## Finding the strain along [11-20] under uniaxial stress that gives BN (P-6m2) a chosen minimum direct gap

Using GFN1-xTB in tblite 0.8.0, we look for the strain along [11-20] under uniaxial stress that brings the minimum direct gap of BN (P-6m2) to 3.87 eV, within 0.01 eV. Keep in mind that the settings are fixed in advance. Only -3, -1.5, 0, +1.5 and +3 % can be used.

The search begins with a run at 0 %, which gives 3.97 eV. The value is above the target. With only one run, the direction is not yet known, so we try −3 % next, which gives 4.04 eV. A straight line through the last two runs reaches the target at about +4.3 %. The nearest available setting is +3 %, which gives 3.87 eV. With this result close enough to 3.87 eV, the search ends after three runs.